The question for this entry: which of 11 crystals of space group Pmmm that contain oxygen has a shear modulus of 113 GPa, within 3 GPa? We calculate the shear modulus with PBEsol in VASP 6.6.1, one candidate at a time. The table below lists the volume per atom of each candidate, taken from earlier calculations.

| candidate | volume per atom (Å³) |
|---|---|
| Si3GeO8 | 8.25 |
| BaSrTiSnO6 | 13.00 |
| GeSnO4 | 10.89 |
| Ti2GeSnO8 | 10.62 |
| TiGeO4 | 9.93 |
| SiGeO4 | 8.65 |
| SnSiO4 | 10.15 |
| TiSi3O8 | 8.53 |
| ZrHf2SnO8 | 12.43 |
| HfSi2GeO8 | 9.51 |
| SiGeSn2O8 | 10.51 |

Among crystals of space group Pmmm that contain oxygen, a larger volume per atom mostly goes with a lower shear modulus, according to earlier results. This tells us where to look first. Our first calculation is for HfSi2GeO8: 137 GPa. That is too high, so next we take a crystal with a larger volume per atom: Ti2GeSnO8, whose volume per atom is 10.62 Å³. It gives 105 GPa. A linear estimate from the last two results points to a volume per atom of about 10.34 Å³. The closest remaining candidate is SiGeSn2O8, at 10.51 Å³. It gives 105 GPa. That is too low, so next we take a crystal with a smaller volume per atom: SnSiO4, whose volume per atom is 10.15 Å³. It gives 113 GPa. That is close enough to 113 GPa, and this crystal is the one we were after.